Which value of the biaxial strain in the (001) plane gives GaIn3Te4 (I422) the wanted band gap

The aim was a band gap of 0.452 eV for GaIn3Te4 (I422), within 0.009 eV, by varying the biaxial strain in the (001) plane. Calculations used r2SCAN in VASP. Only 0, +1, +2 and +3 % are available as settings for the runs.

We started at +3 %. This gives 0.486 eV. The first run, at one end of the range of settings, gave a value above the target. All remaining settings lay on one side of it. We therefore ran +1 % next, which gave 0.415 eV. A straight line through the last two runs points to about +2.0 %. The run at +2 %, the nearest setting, gives 0.454 eV. The result is close enough to 0.452 eV, so no further runs were needed.